## Looking for a crystal with a chosen formation energy among crystals that contain indium

I tried to identify which of 13 crystals that contain indium has a formation energy matching −1.89 eV/atom within 0.08 eV/atom. For this I ran MACE-MPA-0 calculations in MACE, one candidate at a time. I started from earlier calculations of the mean nearest-neighbour distance, which I collected for all candidates in this table:

```
candidate     structure  mean nearest-neighbour distance (Å)
LuInSi2O7            C2                                 1.74
InMo4S8           F-43m                                 2.39
In4SbAsP2         P-4m2                                 2.65
LuInN2           P4/mmm                                 2.35
In2SiGeO7            Cm                                 1.77
InCuPt2          P4/mmm                                 2.79
ZrIn2SnO6           R32                                 2.11
In3AsN2          Cmc2_1                                 2.27
GaIn6Sb7             R3                                 2.80
Al2In5As5P2         R3m                                 2.56
AlGa2InAs2N2         Pc                                 2.11
LiInS2              R3m                                 2.49
Mn2AlGaIn2         P4mm                                 2.67
```

Since earlier results for crystals that contain indium show that a larger mean nearest-neighbour distance mostly means a higher formation energy, I used the mean nearest-neighbour distance to decide where to look next. I started with InCuPt2, which gave −0.37 eV/atom. Because the result was too high, I looked for a smaller mean nearest-neighbour distance and chose In3AsN2 at 2.27 Å. I got 0.01 eV/atom. The result of In3AsN2 went against the trend I had assumed, which means the mean nearest-neighbour distance does not explain everything. I continued with the remaining candidates. To bring the result down, I went to LuInSi2O7, which has a smaller mean nearest-neighbour distance (1.74 Å). Its result was −2.93 eV/atom. This was too low, so I chose a crystal with a larger mean nearest-neighbour distance next: ZrIn2SnO6, whose mean nearest-neighbour distance is 2.11 Å. It gave −1.88 eV/atom. I found that ZrIn2SnO6 reaches −1.88 eV/atom, which meets the target, so the search ended here after four runs.